For AlInO3 (C2/m), I searched for the pressure that gives a density of 5.48 g/cm³ within 0.01 g/cm³, using calculations with SevenNet-l3i5+D3(BJ) in SevenNet 0.13.0. The settings available to me were 0, 2, 4 and 6 GPa, and no others.

My first run, at 2 GPa, gave 5.34 g/cm³. Because pressure raises the density, and my value was too low, I tried 6 GPa next and obtained 5.48 g/cm³. The result is within the tolerance, which ended the search after two runs.